Screening crystals that contain nitrogen for a given product of resistivity and mean free path

Here we search 13 crystals that contain nitrogen for a product of resistivity and mean free path of 5.9 ×10⁻¹⁶ Ω m² within 0.4 ×10⁻¹⁶ Ω m². We run r2SCAN calculations in VASP, one candidate after the other. The table below lists the volume per atom of each candidate, taken from earlier calculations.

```
candidate          volume per atom (Å³)
TaWN2 (P3m1)                      12.46
HfN (rock salt)                   11.48
In2AsN (R3m)                      21.49
ZrN (rock salt)                   12.07
ZrHfRuN3 (P3m1)                   11.02
ZrHf2CN2 (Imm2)                   12.01
LaN2 (I4/mmm)                     14.41
Ti2VCN2 (I4mm)                     9.42
HfW2N (Cmmm)                      14.61
Hf2TaN (Cmmm)                     16.14
ZrNb2CN2 (I4/mmm)                 11.44
TiN (rock salt)                    9.53
Zr2HfCN2 (P-3m1)                  12.25
```

Earlier results for crystals that contain nitrogen suggest a trend: a larger volume per atom usually comes with a larger product of resistivity and mean free path. The choice of candidates follows this trend.

For ZrNb2CN2, our first candidate, the calculation gives 7.8 ×10⁻¹⁶ Ω m².

To bring the result down, we pick a crystal with a smaller volume per atom, namely ZrHfRuN3 at 11.02 Å³. The calculation gives 11.9 ×10⁻¹⁶ Ω m².

Here the rule of thumb fails: ZrHfRuN3 takes us further from the target. The volume per atom alone does not decide the result, but we continue. Since we are above the target, we move to a smaller volume per atom. The candidate is TiN (9.53 Å³), and it gives 6.0 ×10⁻¹⁶ Ω m².

That is within the tolerance, so this crystal is the one we wanted.